Controlling the minimum direct gap of LiNbO3 (R-3) with the thickness of a film with (0001) faces: a worked exercise

We want the thickness of a film with (0001) faces at which LiNbO3 (R-3) has a minimum direct gap of 4.100 eV. A deviation of up to 0.005 eV is acceptable. The calculations use PBEsol in Quantum ESPRESSO 7.5. Runs are possible only at the settings 4.7, 9.5, 14.2 and 18.9 Å.

Step 1: run at 14.2 Å. The value is 3.991 eV. This is too low. One run alone does not tell us which way to go, so we try 18.9 Å. It gives 3.990 eV. That step was in the wrong direction. We turn around and run at 4.7 Å. It yields 4.097 eV. That is close enough to 4.100 eV. No further run is needed.